At which biaxial strain in its plane does the mean nearest-neighbour distance of MoSe2 (single layer) reach 2.5487 Å, within 0.0009 Å? We answer this with r2SCAN calculations in GPAW. Runs can be performed at 0, +0.75, +1.5 and +2.25 %, but not at any intermediate setting.

The first calculation, at 0 %, yields 2.5310 Å. The result so far is too low. Since stretching a crystal usually moves its atoms apart, we move to +0.75 %, which gives 2.5364 Å. Drawing a straight line through the latest two points puts the target near +2.46 %. At +2.25 %, the closest setting, the result is 2.5482 Å. This lies within the tolerance, which completes the search.